# Searching among crystals of space group P-4m2 for a crystal with a prescribed maximum zone-centre phonon frequency without LO shift

We search 12 crystals of space group P-4m2 for a crystal with a maximum zone-centre phonon frequency without LO shift of 424 cm⁻¹, accepting deviations up to 10 cm⁻¹. Each candidate is calculated separately with PET-OMAD-S+D3(BJ) in UPET 0.3.1. Values of the mean nearest-neighbour distance from earlier calculations are available for all candidates and are listed below.

| candidate | mean nearest-neighbour distance (Å) |
|---|---|
| AlGa2InAs4 | 2.46 |
| GaAlSb2 | 2.62 |
| Al2AsP | 2.38 |
| Ga2SbAs | 2.49 |
| LuTaO4 | 2.07 |
| Ga2AsP | 2.36 |
| Be2TeS | 2.19 |
| In2AsP | 2.55 |
| KMgScN2 | 2.27 |
| GaBSb2 | 2.37 |
| AlInP2 | 2.40 |
| Cd6SeS5 | 2.51 |

The choice of candidate follows a trend seen in earlier results for crystals of space group P-4m2: where the mean nearest-neighbour distance is larger, the maximum zone-centre phonon frequency without LO shift is mostly lower.

As the first candidate we take AlGa2InAs4. Its maximum zone-centre phonon frequency without LO shift comes out at 372 cm⁻¹.

To raise the value toward the target, a crystal with a smaller mean nearest-neighbour distance is chosen next: AlInP2, at 2.40 Å, which gives 426 cm⁻¹.

With this value inside the tolerance, the crystal sought has been found, and the search ends after two runs.